The aim here is to find the strain along [0001] under uniaxial stress at which LaAlO3 (R-3c) has a band gap of 4.03 eV, within 0.01 eV, using PBE calculations in Quantum ESPRESSO. Structural relaxation was carried out separately, using PBEsol, before the properties were calculated. Runs are possible at 0, +1, +2 and +3 % and at no other setting.

The first run, at 0 %, gives 4.06 eV. The first run used a setting at the end of the available range, and its result was too high. Only settings on one side therefore remain, and the next to try is +1 %, which gives 4.03 eV. This meets the target of 4.03 eV within the tolerance, which concludes the search.